Sb2Te2Se (single layer): adjusting the biaxial strain in its plane to reach a given band gap

We want to know the biaxial strain in its plane for which the band gap of Sb2Te2Se (single layer) comes to 0.65 eV within 0.01 eV. Calculations with PBEsol, carried out in GPAW, will tell us. For this task, the runs have been set up at -0.8, 0, +0.8 and +1.6 % and at no other settings.

A first run at 0 % gives a value of 0.80 eV. That is above the target, but one point is not enough to know in which direction to move. A second run at -0.8 % gives 0.84 eV. This step took us the wrong way. On the other side, at +1.6 %, the calculation gives 0.65 eV. This result is within the tolerance, which completes the search.